We search 9 crystals of space group Pc that contain sulfur for one with a formation energy of -0.10 eV/atom to within 0.02 eV/atom, running PBEsol calculations in GPAW one candidate at a time.

We already have the mean atomic mass for all candidates, as listed below.

| candidate | mean atomic mass (u) |
|---|---|
| Ga2Cu2SeS3 | 55.21 |
| Bi4SeS | 157.83 |
| Zn2Cd4Se3S3 | 76.12 |
| Li2MgSnSe2S2 | 47.37 |
| Ru2SnSeS2 | 77.32 |
| CdCu2SnSe2S2 | 72.53 |
| Zn2Cd2Hg2Se3S3 | 90.82 |
| Sn2Pb2TeSeS2 | 115.31 |
| MgCdSeS | 61.94 |

Earlier results give us a hint for crystals of space group Pc that contain sulfur. Those whose mean atomic mass is higher mostly have a formation energy that is higher, so we pick candidates with that in mind. For CdCu2SnSe2S2, the first candidate, we obtain -0.39 eV/atom. That is too low, so the next candidate should have a higher mean atomic mass: Sn2Pb2TeSeS2, with 115.31 u. It gives -0.44 eV/atom. This time the rule of thumb fails: Sn2Pb2TeSeS2 takes us further from the target, which shows that the mean atomic mass alone does not decide the outcome. We continue. Since the result is below the target, we pick a crystal with a higher mean atomic mass, namely Bi4SeS (157.83 u). It gives -0.09 eV/atom. That matches the target of -0.10 eV/atom, so this is the crystal we were looking for, found after three runs.